Screening crystals of three elements for a target bulk modulus

The task is to find, among 13 crystals of three elements, one with a bulk modulus of 134 GPa to within 7 GPa. I run PET-OMAD-S in UPET 0.3.1 for one candidate after another.

From earlier calculations I already have the mean nearest-neighbour distance for every candidate:

| candidate | mean nearest-neighbour distance (Å) |
|---|---|
| YInN2 (P2_1/m) | 2.325 |
| K2AuP (Cmcm) | 2.831 |
| LiInSi (half-Heusler) | 2.687 |
| La3YAl8 (P-4m2) | 2.948 |
| NiAsS (P2_13) | 2.310 |
| Li2HfV (Pmmm) | 2.633 |
| Ga2InP3 (I-4m2) | 2.395 |
| In3SbS3 (R3c) | 2.625 |
| Cu2TeS (P3m1) | 2.319 |
| WGeO4 (I4_1md) | 1.964 |
| SnSiO4 (I4_1/amd) | 1.712 |
| K2TiAs2 (Ibam) | 2.810 |
| MoSiGe (I4mm) | 2.618 |

Earlier results for crystals of three elements show that those with a larger mean nearest-neighbour distance mostly have a smaller value of bulk modulus. I use this to choose the next candidate. The search begins with Ga2InP3. Its bulk modulus is 72 GPa. Since this falls short, the next candidate should have a smaller mean nearest-neighbour distance. I choose NiAsS, at 2.310 Å, and get 119 GPa. Below the target. A crystal with a smaller mean nearest-neighbour distance comes next, WGeO4 with 1.964 Å, giving 135 GPa. That matches the target of 134 GPa within the tolerance, and I stop after three runs.